The question here is what biaxial strain in the (0001) plane brings the minimum direct gap of SiGe (P3m1) to 1.4 eV, within 0.1 eV. Runs with PBEsol0 in PySCF are used to find it. Structural relaxation was done beforehand with PBE, and the values here were calculated on those structures. The settings covered by the runs are -0.8, 0, +0.8 and +1.6 %. No other settings can be checked with this data.

The search starts at 0 %, where the result is 1.7 eV. This is too high. With one run it is not yet clear which way to go, so a second run is made at -0.8 %. It gives 1.8 eV. Going in that direction made the result worse, so the run at +1.6 %, on the other side, comes next and gives 1.4 eV. The result is within the tolerance, so the search stops here.